### Reaching a target minimum direct gap in La2SO2 (P-3m1) by adjusting the shear strain between [11-20] and [1-100]

At what shear strain between [11-20] and [1-100] does the minimum direct gap of La2SO2 (P-3m1) come to 3.065 eV, within 0.006 eV? Calculations with PBE in Quantum ESPRESSO answer this. The available settings are limited to 0, +2.25, +4.5 and +6.75 %.

At 0 %, the first calculation yields 3.144 eV.

The value from the first run, made at one end of the range of settings, is too high. The remaining candidates all lie on one side of it. Taking +4.5 % next, we get 3.068 eV.

This lies within the tolerance around the target of 3.065 eV, and the search stops after two runs.